# Search over strain along [100] under uniaxial stress for a target uniaxial stress of NaYC2O6 (C2)

The target was a uniaxial stress of 0.7 GPa for NaYC2O6 (C2), with a tolerance of 0.1 GPa, and the setting to find was the strain along [100] under uniaxial stress. All runs used PBE in VASP. Runs were possible at -1.6, -0.8, +0.8 and +1.6 % and at no other settings.

I started at -0.8 %, which gave -0.7 GPa. Since more stretching needs more tensile stress and the current value was too low, the next run went to +1.6 %. That run gave 1.3 GPa.

A straight line through the last two runs reached the target at about +0.88 %. The nearest available setting was +0.8 %, which gave 0.7 GPa. The result was within the tolerance, which ended the search after three runs.